**Density of WMo7N8 (Cm) as a function of biaxial strain in the (010) plane**

The aim is to find the biaxial strain in the (010) plane at which WMo7N8 (Cm) has a density of 9.598 g/cm³ to within 0.030 g/cm³. Each run is a SevenNet-0 calculation in SevenNet 0.13.0. Calculations are available only at -3, -1.5, 0, +1.5 and +3 %.

The first run, at 0 %, gives 9.761 g/cm³. The current value is too high. It is known that stretching a crystal usually lowers its density. Accordingly, +1.5 % comes next and yields 9.597 g/cm³. With the result this close to 9.598 g/cm³, within the tolerance, no further runs are needed. The search took two runs.